Finding the strain along [001] under uniaxial stress that gives ZrMoTe2Se2 (Cm) a chosen density

The target is a density of 6.889 g/cm³ for ZrMoTe2Se2 (Cm), within 0.005 g/cm³, and the variable to adjust is the strain along [001] under uniaxial stress. Each run was a calculation with PBE+D3(BJ) in VASP 6.6.1. In practice, runs were possible at the following settings and no others: -1, 0, +1 and +2 %.

A first run was made at +2 %, and the result is 6.860 g/cm³.

It is known that stretching a crystal usually lowers its density. As the result up to this point was too low, this pointed towards 0 %, which gave 6.920 g/cm³.

A linear estimate based on the last two runs gives about +1.0 %. The nearest available setting is +1 %, and there the result is 6.889 g/cm³.

This is close enough to 6.889 g/cm³ to meet the tolerance, and so the search ended.